# Screening films with (0001) faces for a target work function

Among 11 films with (0001) faces, we look for one whose work function lies within 0.04 eV of 3.97 eV. The calculations use VASP 6.6.1 at the PBEsol level, one candidate at a time. The candidates and their mean nearest-neighbour distance, as found in earlier calculations, are as follows.

| candidate | crystal structure | film | mean nearest-neighbour distance (Å) |
|---|---|---|---|
| Pb(0001) | hcp | 11.9 Å | 3.390 |
| Zr(0001) | hcp | 5.2 Å | 2.924 |
| Ag3Au(0001) | P6_3/mmc | 11.8 Å | 2.860 |
| PtIr3(0001) | P6_3/mmc | 4.5 Å | 2.651 |
| In(0001) | P6_3/mmc | 8.1 Å | 3.271 |
| AgAu2(0001) | CdI2 type | 21.1 Å | 2.863 |
| In2Pt3(0001) | P6_3/mmc | 6.9 Å | 2.705 |
| NbSi2(0001) | P6_422 | 4.4 Å | 2.564 |
| NiRh2Si2(0001) | – | 10 Å, Ni at the surface | 2.347 |
| Co2Ru(0001) | CdI2 type | 18.3 Å | 2.471 |
| Ti6InPb(0001) | – | 10 Å, In at the surface | 2.785 |

In earlier results for films with (0001) faces, crystals whose mean nearest-neighbour distance is larger mostly have a work function that is smaller. This trend steers the search.

The calculation for PtIr3(0001), the first candidate, yields a work function of 5.57 eV. As the value exceeds the target, a crystal with a larger mean nearest-neighbour distance is chosen next. This is Pb(0001), at 3.390 Å, and the result is 3.80 eV. Linear estimate for the mean nearest-neighbour distance at the target: about 3.319 Å. Nearest remaining candidate: In(0001), at 3.271 Å, giving 3.98 eV. With this result inside the tolerance, the crystal sought has been found.